### Locating the biaxial strain in the (001) plane that gives RbZn4As3 (P4/mmm) a chosen minimum optical phonon frequency

The aim is to find the biaxial strain in the (001) plane at which the minimum optical phonon frequency of RbZn4As3 (P4/mmm) reaches 10.3 cm⁻¹, to within 0.7 cm⁻¹. Calculations with PBE in VASP are used for this. The choice of setting is confined to -0.75, 0, +0.75 and +1.5 %.

The search starts at 0 %, which gives 14.2 cm⁻¹. This lies above the target, and one point gives no direction. A second run at -0.75 % returns 10.6 cm⁻¹. That is close enough to 10.3 cm⁻¹, and the search finishes here.